## Locating a chosen mean nearest-neighbour distance among crystals that contain nitrogen

Among 13 crystals that contain nitrogen, we look for one whose mean nearest-neighbour distance comes to 2.1867 Å, allowing 0.0200 Å. The mean nearest-neighbour distance is obtained with SG4 in VASP, candidate by candidate. Each candidate's mean atomic mass is known beforehand and appears in the table below.

```
candidate,mean atomic mass (u)
B2AsN (P-4m2),27.64
Hf4CN2 (I4/mmm),107.71
Ti4CN2 (I4/mmm),33.07
Ga3AlN4 (R3m),36.52
Al6AsN5 (P31m),25.57
Al6As5N (P31m),45.88
Si3N4 (P6_3/m),20.04
AlN (wurtzite),20.49
SrZn2N2 (P-3m1),49.28
GaN (rock salt),41.87
Al4GaAs3N2 (I-4m2),43.04
MgGeN2 (I-42d),31.24
Ga2In5N7 (R3m),57.97
```

Among crystals that contain nitrogen, a higher mean atomic mass has mostly gone together with a larger mean nearest-neighbour distance in earlier results, and the search makes use of this.

For MgGeN2, the first candidate, the calculation gives 1.9210 Å. With the last value too low, Ga2In5N7 is taken next, as its mean atomic mass (57.97 u) is higher. The calculation yields 2.0596 Å. This is too low, so a crystal with a higher mean atomic mass comes next: Hf4CN2, with 107.71 u. It gives 2.2240 Å. In this case the search yields no crystal that meets the requirement. According to the calculations and the rule that directed the choice of candidates, the mean atomic mass sought lies between 57.97 u and 107.71 u. None of the untried crystals has a value there. The closest of the results, 2.2240 Å, was obtained for Hf4CN2 in the course of three runs.